FeS2 (Pa-3): vary pressure until the minimum optical phonon frequency is 232 cm⁻¹ (tolerance 1 cm⁻¹). Calculated with PBEsol using VASP. Runs are available only at 0, 5, 10, 15 and 20 GPa.

Initial setting 0 GPa, result 222 cm⁻¹. Result of the first run is below the target. That run already sat at the limit of the range, so the search can only move one way. 10 GPa gives 234 cm⁻¹. Since the target falls between 0 GPa and 10 GPa, the next run is at 5 GPa. It gives 228 cm⁻¹. Search ends without a match. The target, 232 cm⁻¹, falls between the results for the adjacent settings 5 GPa and 10 GPa, and both miss the tolerance. 10 GPa comes closest with 234 cm⁻¹. A straight line between them crosses the target near 8.3 GPa.